# Finding a crystal with a given formation energy among crystals that contain tin

Which of 12 crystals that contain tin has a formation energy of -0.70 eV/atom, within 0.07 eV/atom? To find out, we calculate the formation energy with PBE+D3(BJ) in VASP for one candidate after another.

Earlier calculations provide the mean nearest-neighbour distance for all candidates. They are collected here.

| candidate | mean nearest-neighbour distance (Å) |
|---|---|
| Sn4As3P (Pm-3m) | 2.84 |
| Sn3Te4Se2 (P3m1) | 2.94 |
| PtSnSeS3 (Pm) | 2.45 |
| ZnSnTe2 (P-6m2) | 2.76 |
| WMo2SnSe8 (P-6m2) | 2.60 |
| SrSnO3 (P6_3mc) | 2.17 |
| In2Au3SnBi3 (P3m1) | 2.89 |
| NbSn2S6 (P-3m1) | 2.54 |
| InAgSn (half-Heusler) | 2.93 |
| MgSn5O6 (P4mm) | 2.18 |
| WSnSe2N2 (P4mm) | 2.26 |
| SnTeSe (P-6m2) | 2.95 |

Earlier results for crystals that contain tin show that those with a larger mean nearest-neighbour distance mostly have a higher formation energy. This guides the choice of the next candidate.

For the first candidate, InAgSn, the formation energy comes out as 0.13 eV/atom. The value is too high, which points to a smaller mean nearest-neighbour distance. The next choice, NbSn2S6 at 2.54 Å, yields -0.69 eV/atom. This is the crystal we were looking for, and the search ends here.